A search among crystals that contain silicon for a chosen shear modulus

Which of 15 crystals that contain silicon has a shear modulus of 115.6 GPa, within 5.0 GPa? The shear modulus is calculated for one candidate at a time, with PBE in CP2K. We start from earlier calculations. They give the following formation energy for the candidates.

| candidate | structure | formation energy (eV/atom) |
|---|---|---|
| TiSi2C3 | I-4m2 | -0.135 |
| WSiGe | Cmmm | -0.080 |
| YTaSi2O8 | I-4m2 | -2.939 |
| RuSi | P2_13 | -0.585 |
| CoIrSi2 | P4/mmm | -0.272 |
| ZrSiCN | P4/mmm | -0.346 |
| SiGe7 | P-43m | 0.014 |
| Si4Ge5Sn | Cm | 0.053 |
| ZrHfTiSiO8 | I-4m2 | -3.151 |
| SiGe2Pb | F-43m | 0.232 |
| TaSiGe4Pb2 | P-42m | 0.474 |
| CdSiAs2 | I-42d | -0.131 |
| PtSi | rock salt | -0.286 |
| Co3IrSi4 | R3 | -0.504 |
| HfSiGeSnO8 | Cmm2 | -2.150 |

A rule from earlier results applies to crystals that contain silicon. Those with a higher formation energy mostly have a lower shear modulus. So the formation energy guides the choice. The search begins with CdSiAs2. It gives 31.0 GPa. That is too low. So a crystal with a lower formation energy comes next: HfSiGeSnO8, whose formation energy is -2.150 eV/atom. It gives 112.7 GPa. That is close enough to 115.6 GPa. The search ends after two runs.